The question is at what pressure the minimum direct gap of SrSnO3 (cubic perovskite) reaches 3.583 eV, to within 0.060 eV. It is answered by calculations with r2SCAN+SOC in VASP 6.6.1. Before these calculations, all structures were relaxed with r2SCAN. Worth bearing in mind that runs are limited to 0, 4, 8 and 16 GPa.

First run at 0 GPa: 2.912 eV.

As the opening run used the end-most setting and the result was too low, the search can only go one way from here. 8 GPa gave 3.569 eV.

That is near enough to 3.583 eV. Search finished after two runs.